Question: what biaxial strain in the (001) plane gives Sr4CoCuN4 (C2/m) a density of 4.714 g/cm³, within 0.004 g/cm³? The runs below use PET-MAD-S 1.6 as implemented in UPET 0.3.1. I can run calculations only at the following settings: -0.5, 0, +0.5 and +1 %.

Starting at 0 %, I get 4.769 g/cm³. The value so far is too high. Since stretching a crystal usually lowers its density, I moved to +1 %, which gives 4.714 g/cm³. This result lies within the tolerance of the target, and I stop after two runs.